**Selecting the biaxial strain in the (100) plane for a given mean nearest-neighbour distance in TaBe12 (I4/mmm)**

For TaBe12 (I4/mmm), the biaxial strain in the (100) plane is to be found at which the mean nearest-neighbour distance equals 2.1957 Å within 0.0020 Å. To this end, a series of calculations is performed in GPAW with PBEsol. Runs were possible at 0, +1.5, +3 and +4.5 % only, and the discussion below is confined to these settings.

The first calculation, at 0 %, gives 2.1628 Å.

At +3 %, the calculation gives 2.1953 Å. This setting was selected because the preceding value was too low and because stretching a crystal usually moves its atoms apart.

This lies within the tolerance, and the search therefore ends after two runs.